I want to find, among 9 crystals that contain aluminium, one with a mean nearest-neighbour distance of 2.580 Å, within 0.020 Å. I compute the candidates one after another with PBEsol in VASP. The mean atomic mass is already known for each candidate:

| candidate | structure | mean atomic mass (u) |
|---|---|---|
| Al3Ga5As4P4 | R3m | 53.3 |
| AlIn5As6 | P3m1 | 87.6 |
| AlGa2BN4 | R3m | 29.2 |
| AlCo6Cu | P4/mmm | 55.5 |
| Al2Ga2BiAs3 | Fmm2 | 78.4 |
| AlFe3B | Pm-3m | 41.1 |
| TmAl3 | Cu3Au type | 62.5 |
| Al3GaSb3As | Pm | 73.9 |
| Al2Co3Rh3 | P-6m2 | 67.4 |

In earlier results for crystals that contain aluminium, the ones with a higher mean atomic mass have mostly shown a larger mean nearest-neighbour distance. This guides which candidate I try next.

My first calculation is for Al2Co3Rh3. It gives 2.558 Å. With the result below the target, I go to a higher mean atomic mass and calculate Al3GaSb3As (73.9 u). It gives 2.566 Å. With this crystal the target is met, and I end the search after two runs.